For SiGeO4 (Cmmm), the strain along [100] under uniaxial stress was sought at which the minimum direct gap equalled 5.192 eV to within 0.010 eV. All runs used G0W0@PBE in VASP 6.6.1. The structures were not relaxed in these runs. They had been relaxed earlier with PBE. The available runs covered -2, -1, 0, +1 and +2 %, and nothing in between or beyond.

A first calculation at −1 % returned 5.120 eV. Too low. A further run at 0 % was made to establish the direction and returned 5.051 eV.

A linear estimate from the last two results put the target at about −2.0 %. The run was made at −2 %, the closest setting, and gave 5.187 eV. That value lay within the tolerance, and the search was closed.